Which of 9 sheets that contain tellurium has an interlayer binding energy of 0.28 J/m², within 0.01 J/m²? The interlayer binding energy is calculated for one candidate at a time. The calculations use rev-vdW-DF2 in Quantum ESPRESSO.

For each candidate, the layer spacing has already been calculated. The values are collected below.

```
candidate	form	layer spacing (Å)
GaInTe2	turned 180°, Te over In	8.74
PbBi2Te4	parallel, Te over Te	15.28
SnTeS	parallel, Te over Sn	6.37
MoTe2	parallel, Te over Te	7.82
MoTeSe	turned 180°, Te over Se	7.42
CoTe2	parallel, Te over Co	5.99
PtTe	parallel, Te over Te	7.54
GeBi2Te4	parallel, Te over a deeper Te	13.90
WTe2	turned 180°, Te over a hollow	7.33
```

Earlier results cover sheets that contain tellurium. In them, the interlayer binding energy is mostly lower where the layer spacing is larger. This helps decide which candidate to try.

1. The first calculation is for MoTeSe. It gives an interlayer binding energy of 0.23 J/m².
2. Too low. The next candidate needs a smaller layer spacing. That is CoTe2, at 5.99 Å. Its result is 0.51 J/m².
3. A straight line through the last two results puts the target at a layer spacing of about 7.16 Å. Among the crystals left, WTe2 comes nearest, at 7.33 Å. It gives 0.28 J/m².

That is close enough to 0.28 J/m². So this crystal is the answer. It took three runs.